This search finds the strain along [001] under uniaxial stress that gives MgZn2O3 (I4/mmm) a mean nearest-neighbour distance of 2.101 Å, within 0.002 Å. Each run is a PBEsol calculation in Quantum ESPRESSO. The accessible settings are limited to -2.25, -1.5, -0.75 and 0 %.

A first calculation at 0 % returns 2.117 Å.
It is known that stretching a crystal usually moves its atoms apart. The value so far is too high, so the search continues with -0.75 %, which yields 2.102 Å.
This matches the target within the tolerance. The search ends here, after two runs.